### Finding a crystal with a wanted density among crystals of space group Pmmn

Here we look for a crystal with a density of 4.87 g/cm³, within 0.20 g/cm³, among 8 crystals of space group Pmmn. One candidate at a time is calculated with LDA using GPAW.

As a starting point, the known mean atomic mass of every candidate is listed in the table below.

| candidate | mean atomic mass (u) |
|---|---|
| ZrHfO4 | 55.6 |
| Nb2Se5 | 83.0 |
| Nb2S5 | 49.4 |
| PdSi | 67.3 |
| InAu3 | 176.4 |
| Cu3Sn | 77.3 |
| NiSi | 43.4 |
| Nb2O5 | 38.0 |

Among crystals of space group Pmmn, those with a higher mean atomic mass have mostly shown a higher density in earlier results. That rule guides the choice here.

1. First on the list is NiSi, which gives a density of 6.51 g/cm³.
2. The value lies above the target. A crystal with a lower mean atomic mass is therefore next: Nb2O5, whose mean atomic mass is 38.0 u. It gives 4.71 g/cm³.

This is the crystal we were looking for, so the search is finished.